**A screen of crystals that contain germanium for a chosen density of states near the Fermi level**

Among 8 crystals that contain germanium, we look for a density of states near the Fermi level of 0.51 states/eV per atom within 0.01 states/eV per atom. Candidates are run one after another with LDA in GPAW 26.7.0. Before these calculations, the crystal structures were relaxed with rev-vdW-DF2.

For guidance, the known mean atomic mass of every candidate is listed here.

\begin{tabular}{lrr}
\hline
candidate & structure & mean atomic mass (u) \\
\hline
Ge2Sn2Se3S3 & C2/m & 71.58 \\
WGeTe2S2 & P3m1 & 95.96 \\
GeTeSe & P3m1 & 93.07 \\
Ge6O & P-31m & 64.54 \\
Si4GeC3 & P3m1 & 27.63 \\
GePb4C3 & Pmm2 & 117.18 \\
ScGe2AsO5 & P3m1 & 38.35 \\
Ti2Ge2SnC & P3m1 & 61.95 \\
\hline
\end{tabular}

Among crystals that contain germanium, a higher mean atomic mass has mostly gone with a higher density of states near the Fermi level in earlier results, and the search uses this as a guide.

1. For Si4GeC3, the first candidate, the result is 0.23 states/eV per atom.
2. Below target, so we choose a higher mean atomic mass. GeTeSe (93.07 u) gives 0.56 states/eV per atom.
3. The value lies above the target. Next is Ge6O, whose mean atomic mass of 64.54 u is lower, and it gives 0.50 states/eV per atom.

The search is therefore over: this crystal meets 0.51 states/eV per atom.